# Going through point defects in crystals that contain germanium to match a maximum gap near the Fermi level

We're looking through 11 point defects in crystals that contain germanium for a maximum gap near the Fermi level of 3.254 eV, with a tolerance of 0.100 eV. The maximum gap near the Fermi level of each candidate is calculated with PBEsol in the unnamed plane-wave code as we go. So we start from what earlier calculations give for the distance to the site's neighbours of each candidate:

| candidate | crystal structure | defect | mean distance to neighbours (Å) |
|---|---|---|---|
| Si3GeO8 | Cmmm | N-doped, cell of 48 atoms | 1.8389 |
| Al2Ga2GeO8 | C2/m | F-doped, cell of 26 atoms | 2.1284 |
| MgGeO3 | R-3 | Na-doped, cell of 40 atoms | 2.2342 |
| SiGe | Cm | As-doped, cell of 36 atoms | 2.4675 |
| In2Ge2O7 | Fd-3m | B-doped, cell of 44 atoms | 2.1169 |
| SiGeO4 | Cmmm | N-doped, cell of 24 atoms | 1.8560 |
| ZrHfSiGeO8 | I-4 | Nb-doped, cell of 48 atoms | 2.1701 |
| Sc2Ge2O7 | C2/m | Sn-doped, cell of 33 atoms | 1.9483 |
| Ge2SnC3 | Cc | P-doped, cell of 36 atoms | 2.3354 |
| Cu2GePbS4 | I-4 | 25% Pt, −1.2% biaxial strain in the (001) plane | 2.4532 |
| MgGeN2 | Pna2_1 | Bi-doped, cell of 32 atoms | 2.1977 |

So for point defects in crystals that contain germanium, earlier results say the distance to the site's neighbours and the maximum gap near the Fermi level mostly move in opposite directions. A larger distance to the site's neighbours tends to mean a smaller maximum gap near the Fermi level, and we pick on that basis. We start with F-doped Al2Ga2GeO8, whose maximum gap near the Fermi level comes out as 2.501 eV. The result lies below the target. The next candidate therefore has a smaller distance to the site's neighbours, namely B-doped In2Ge2O7 at 2.1169 Å, and gives 0.916 eV. Here the rule of thumb fails, since B-doped In2Ge2O7 ends up further from the target, so something besides the distance to the site's neighbours plays a part. To bring the value up, N-doped Si3GeO8 with a smaller distance to the site's neighbours (1.8389 Å) is calculated next: 3.204 eV. This is the crystal that meets 3.254 eV, and we stop.